The aim is to find, among 11 crystals that contain niobium, one with a density of states near the Fermi level of 0.686 states/eV per atom within 0.050 states/eV per atom. Candidates are calculated one at a time with PBEsol in Quantum ESPRESSO 7.5.

For each candidate, previous calculations provide the mean nearest-neighbour distance, as shown below.

| candidate | structure | mean nearest-neighbour distance (Å) |
|---|---|---|
| NbCrTe4 | Cmmm | 2.648 |
| TiTaNb2 | Pmmm | 2.811 |
| NbCr2N3 | Immm | 2.037 |
| Ta3Nb3CN2 | P3m1 | 2.161 |
| Nb6AlGa | Pm-3 | 2.614 |
| CaNb2PbO6 | Amm2 | 2.128 |
| Hf2NbCN2 | P3m1 | 2.219 |
| NbVS4 | Cmmm | 2.330 |
| TaNbRuW | F-43m | 2.739 |
| Ti2NbN3 | I4/mmm | 2.092 |
| TiNbSi3Ge | C2 | 2.556 |

For crystals that contain niobium, previous results indicate that the density of states near the Fermi level is mostly higher where the mean nearest-neighbour distance is larger. Candidates are chosen accordingly.

The first candidate is NbCr2N3, whose density of states near the Fermi level comes out as 0.343 states/eV per atom.

This is too low, so a crystal with a larger mean nearest-neighbour distance is taken next: Hf2NbCN2, whose mean nearest-neighbour distance is 2.219 Å. It gives 0.290 states/eV per atom.

The result for Hf2NbCN2 moved away from the target, contrary to the rule of thumb. The mean nearest-neighbour distance therefore does not decide the matter alone. The search continues. Since the result is too low, TiNbSi3Ge is chosen next for its larger mean nearest-neighbour distance of 2.556 Å. The result is 0.261 states/eV per atom.

Contrary to expectation, the result for TiNbSi3Ge moved away from the target. This shows that the mean nearest-neighbour distance alone is not decisive. The search proceeds. As the value is below the target, TiTaNb2 is tried next, having a larger mean nearest-neighbour distance (2.811 Å). It yields 1.623 states/eV per atom.

From a straight line through the last two points, a mean nearest-neighbour distance of about 2.636 Å is expected to meet the target. NbCrTe4 comes closest at 2.648 Å and gives 0.685 states/eV per atom.

This lies within the tolerance of the target, and the crystal is the one looked for. The search ends after five runs.